We want to find the biaxial strain in the (0001) plane at which Ga3InSe3S (P3m1) has an effective hole mass of 0.41 mₑ, give or take 0.01 mₑ. To do so, we run calculations with r2SCAN+rVV10 in the unnamed plane-wave code. Only the following settings can be computed: -2, -1, 0, +1 and +2 %.

We begin at 0 %, which gives 0.34 mₑ. Since the result lies below the target and one run says nothing about the trend, a second run follows at +2 %. The result is 0.29 mₑ. The last two points, joined by a straight line, suggest about −2.8 %. So the next run is at −2 %, the nearest setting, with a result of 0.41 mₑ. That result lies within the tolerance, and the search ends here, after three runs.

For reference, all the runs mentioned so far are collected here in the order they were made.

| strain (%) | hole mass (mₑ) |
|---|---|
| 0 | 0.34 |
| 2 | 0.29 |
| −2 | 0.41 |